At which share of Te replaced by Se does BiSb3Te6 (single layer) have a lattice parameter a of 4.0685 Å? A deviation of up to 0.0100 Å is accepted. The search uses PET-OMat-S+D3(BJ) calculations run in UPET. Only the settings 0, 33.3, 50, 83.3 and 100 % are available for runs.

The first setting is 0 %. It yields 4.3001 Å.

Run 1 used the outermost setting. The value was above the target. Settings past this end do not exist. The search therefore continues inward with 33.3 %. This run gives 4.2276 Å.

The direction was right. The step was too short. A run at 50 % follows and gives 4.1772 Å.

A linear estimate from the last two runs gives about 86 %. The closest setting available is 83.3 %. The run there gives 4.0983 Å.

A straight line through the last two runs reaches the target at about 96 %. The nearest available setting is 100 %. It gives 4.0468 Å.

The search ends without a match. The target, 4.0685 Å, falls between the results for 83.3 % and 100 %. These two settings are adjacent. Neither lies within the tolerance. The best result is 4.0468 Å, obtained with 100 %. Interpolating linearly gives about 93 %.